**Search among crystals of space group Pmmm for a given density**

This section searches 11 crystals of space group Pmmm for one with a density of 12.5 g/cm³ to within 0.2 g/cm³, calculating the density of each candidate in turn with PBE in the unnamed plane-wave code. Candidates and their known mean atomic mass:

\begin{tabular}{lr}
\hline
candidate & mean atomic mass (u) \\
\hline
FeNiPdPt & 104.0 \\
ZrHfTi2Si4 & 59.7 \\
Cr3FeC4 & 32.5 \\
Hf2Pb2N3F3 & 87.0 \\
TiV3O8 & 27.4 \\
Zn6Ni5Au & 73.6 \\
Zr2Pb2N3F3 & 69.6 \\
TaInB4 & 56.5 \\
Ti2Pb2N3F3 & 60.9 \\
ZrHfTa2O8 & 63.3 \\
Ti2AlGa & 48.1 \\
\hline
\end{tabular}

Among crystals of space group Pmmm, a higher mean atomic mass mostly goes with a higher density, according to earlier results. The choice of the next candidate follows this trend.

TaInB4 is taken first. Result: 9.1 g/cm³.

This is too low, so a crystal with a higher mean atomic mass is next: Hf2Pb2N3F3, with a mean atomic mass of 87.0 u. It gives 9.5 g/cm³.

The value is below the target. The next candidate, FeNiPdPt, has a higher mean atomic mass (104.0 u) and gives 12.6 g/cm³.

This crystal satisfies the tolerance for the target value 12.5 g/cm³, which ends the search after three runs.